At which strain along [001] under uniaxial stress does the transverse strain of Ga3Ni5 (Cmmm) reach 0.37 %, within 0.07 %? Calculations with PBEsol in VASP answer this. We can compute the crystal only at -2, -1, +1 and +2 %.

The search opens at +2 % with a result of −0.70 %. The value so far is too low. Since a crystal that is stretched in one direction usually shrinks across it, the next run moves to −1 %, which gives 0.38 %. That is within the tolerance, so the search stops here.